# A target minimum direct gap among crystals of four elements

Goal: find, among 8 crystals of four elements, a crystal whose minimum direct gap is 3.1 eV within 0.1 eV. Calculations use WC in FLEUR MaX-R8.1, one candidate at a time. No relaxation was part of these runs. The structures had already been relaxed with HSE06. The mean atomic mass of each candidate is already known and is listed below.

| candidate | structure | mean atomic mass (u) |
|---|---|---|
| Rb2KNb3O9 | P3m1 | 42.2 |
| Ga3CuP2Te2 | P-4m2 | 73.7 |
| LuYAl2O6 | P4/mmm | 41.4 |
| LuAl2BiO6 | P4/mmm | 53.4 |
| La2MgHfO6 | R-3 | 57.7 |
| Al2CuAsS2 | I-4m2 | 42.8 |
| Al2CuAsTe2 | I-4m2 | 74.6 |
| Al2CuAsSe2 | I-4m2 | 58.4 |

Among crystals of four elements, a higher mean atomic mass has mostly gone with a smaller minimum direct gap in earlier results, so the choice is made with that in mind.

The search starts with Al2CuAsS2, whose minimum direct gap comes out at 0.8 eV. Too low. Next is LuYAl2O6, which has a lower mean atomic mass (41.4 u), giving 3.2 eV. That matches the target within tolerance, and the search ends with this crystal.